What we set out to find was the pressure that brought the lattice parameter b of WSnO5 (Cc) to 4.822 Å within 0.004 Å, using PBEsol calculations in VASP 6.6.1. Only the settings 0, 2, 4 and 6 GPa are admissible for the calculations.

We started at 0 GPa and got 4.853 Å. Since pressure usually shortens the lattice parameters, and our value was too high, we went to 2 GPa next. It came out at 4.820 Å. So we had hit the target within the tolerance and stopped.